The question here is at which biaxial strain in the (0001) plane the volume per atom of Si7SnC8 (P3m1) reaches 11.484 Å³, within 0.050 Å³, and calculations with PBEsol in the unnamed code are used to answer it. The search is confined to the settings -2.4, -1.2, 0, +1.2 and +2.4 %, since these are the only ones at which a run can be made.

The first run, at 0 %, gives 10.986 Å³.

It is known that stretching a crystal usually gives it more volume. With the current value too low, this fixes the side on which the search must continue, and the run with +1.2 % returned 11.220 Å³.

Taking the last two results as lying on a straight line gives an estimate of about +2.6 % for the target. The closest setting available is +2.4 %, where the calculation gives 11.457 Å³.

This meets the target 11.484 Å³ within the tolerance, which concludes the search after three runs.